Finding a match for a given degree of spin polarisation near the Fermi level in crystals that contain vanadium

This memo tracks a search over 12 crystals that contain vanadium. Target degree of spin polarisation near the Fermi level: 52 %, within 2 %. Runs use r2SCAN in the unnamed plane-wave code, one crystal at a time. Candidates and their known mean atomic mass:

```
candidate         structure  mean atomic mass (u)
HfVGe2               P4/mmm                  93.7
LiVS2                 P-3m1                  30.5
VPb2O4               I4/mmm                  75.6
VO2                  rutile                  27.6
BiVO4                P4/mmm                  54.0
VPd3                 I4/mmm                  92.6
V3Cu                  Pm-3n                  54.1
VCo               CsCl type                  54.9
Sr2VO4               I4/mmm                  41.5
Ti2VPt              Heusler                  85.4
NbVO4                  Cmmm                  34.6
SrVO3      cubic perovskite                  37.3
```

For crystals that contain vanadium, earlier results show a trend: those with a higher mean atomic mass mostly have a lower degree of spin polarisation near the Fermi level. The search uses this.

The first run is on Ti2VPt. It gives 68 %.

Above target. Next candidate: HfVGe2, whose mean atomic mass is higher at 93.7 u. Result: 52 %.

This is the crystal that was looked for. The search ends after two runs.